Which of 14 crystals that contain lead has a maximum zone-centre phonon frequency without LO shift of 491 cm⁻¹, within 30 cm⁻¹? Runs with vdW-DF-cx in SIESTA test one candidate at a time. The mean nearest-neighbour distance of every candidate is known from earlier calculations:

```
candidate     structure  mean nearest-neighbour distance (Å)
GePbO2           P4/nmm                               2.1990
TiPbSeO2         P4/mmm                               2.2772
AlSiPbH            P3m1                               2.1175
HgPbTe2            R-3m                               3.0949
GePbSeS             R3m                               2.8319
TiPbSb2             R3m                               2.7385
Cd2Pb      antifluorite                               3.0321
GeSnPb2           P-4m2                               2.8293
BaHf2PbO6          Amm2                               2.1826
Pb2PH              P3m1                               2.5892
HgPbTeSe            R3m                               2.8374
YPb3         Cu3Au type                               3.4211
Pb4Bi2O          I4/mmm                               2.7675
CaPb3        Cu3Au type                               3.4675
```

Guide for the search: in earlier results for crystals that contain lead, the maximum zone-centre phonon frequency without LO shift is mostly lower where the mean nearest-neighbour distance is larger. CaPb3 is calculated first. The maximum zone-centre phonon frequency without LO shift is 154 cm⁻¹. The last result is too low, so the search moves to a smaller mean nearest-neighbour distance. Cd2Pb (3.0321 Å) gives 100 cm⁻¹. The result of Cd2Pb contradicts the rule of thumb. It lies further from the target. The mean nearest-neighbour distance is not the only factor. The search goes on. Since the value is too low, the next choice is Pb2PH, whose mean nearest-neighbour distance of 2.5892 Å is smaller. It yields 466 cm⁻¹. It meets the target of 491 cm⁻¹ within the tolerance. The search stops after three runs.